**Finding the biaxial strain in the (001) plane that gives Ga4As3P (I-42m) a chosen mean nearest-neighbour distance**

This search looks for the biaxial strain in the (001) plane at which the mean nearest-neighbour distance of Ga4As3P (I-42m) equals 2.467 Å, to within 0.002 Å. All runs are done with GFN1-xTB in tblite. Only -4.5, -3, -1.5 and 0 % are possible as settings for the runs.

Starting at -3 %, the calculation gives 2.442 Å. So far the result is too low. It is known that stretching a crystal usually moves its atoms apart. This points to 0 % as the next setting, which gives 2.467 Å. This is within the tolerance. The search is complete.